Task: among 11 crystals that contain indium, find one with a band gap of 1.737 eV, within 0.090 eV. Method: r2SCAN+D3(BJ). Program: the unnamed code. One candidate per run.

Table: mean nearest-neighbour distance for each candidate, from earlier calculations.

```
candidate,structure,mean nearest-neighbour distance (Å)
Sr4In2PN,Amm2,2.828
ScGaIn2O6,R3,2.025
GaInS2,P6_3mc,2.428
Ga2InP3,I-4m2,2.391
GaInSeS,P-6m2,2.479
Ga3InTe4,P3m1,2.614
AlInO3,R-3c,1.935
Sc2AlInN4,Cm,2.152
In2AsP,P3m1,2.571
AlGa2In3N6,Cm,1.979
Zn3GaInO6,R3m,1.966
```

Among crystals that contain indium, a larger mean nearest-neighbour distance mostly goes with a smaller band gap, according to earlier results. We use this to choose the next candidate.

1. Start with Ga3InTe4. The run gives 0.698 eV.
2. The last result is too low, so the search moves to a smaller mean nearest-neighbour distance. Sc2AlInN4 (2.152 Å) gives 1.708 eV.

This crystal meets the target. The search is complete.